We wish to identify which of 11 films that contain indium comes within 0.06 eV of an electron affinity of 4.17 eV. Each candidate is calculated separately in SIESTA 5.4.2 with PBE. Before these calculations were made, the structures were relaxed with r2SCAN.

We start from earlier calculations, which provide the band gap of each candidate. The following table summarizes them.

\begin{tabular}{lrrr}
\hline
candidate & crystal structure & film & band gap (eV) \\
\hline
InCuSeS(010) & Cc & 4.0 Å & 1.6 \\
Sc2InN3(010) & Immm & 4.6 Å & 1.5 \\
AlInP2(11-20) & R3m & 4.0 Å & 2.2 \\
Sc4InN5(110) & I4/mmm & 9.1 Å & 0.9 \\
GaInBiAs(11-20) & R3m & 6.6 Å & 0.2 \\
AlGaIn4As6(010) & Cm & 6.3 Å & 0.6 \\
In3AsP2(100) & Imm2 & 4.2 Å & 1.8 \\
ScIn2N3(100) & Cmc2\_1 & 5.3 Å & 0.8 \\
InP(11-20) & wurtzite & 8.4 Å & 1.7 \\
AlIn2SbAs2(010) & Imm2 & 8.6 Å & 0.8 \\
YSc2In2N5(010) & Imm2 & 9.2 Å & 1.0 \\
\hline
\end{tabular}

Earlier results for films that contain indium show that those with a larger band gap mostly have a smaller electron affinity. We use this trend to guide our choice.

Our starting candidate is In3AsP2(100), whose electron affinity is found to be 3.34 eV. Since the value is too low, the next candidate should have a smaller band gap. We take YSc2In2N5(010) (1.0 eV) and find 2.69 eV. Against our expectation, YSc2In2N5(010) takes us further from the target. Evidently the band gap does not determine the result on its own. Since the value is too low, the next candidate should have a smaller band gap. We take GaInBiAs(11-20) (0.2 eV) and find 4.13 eV. Since the value lies within the tolerance, this is the crystal we set out to find. In total the search required three runs.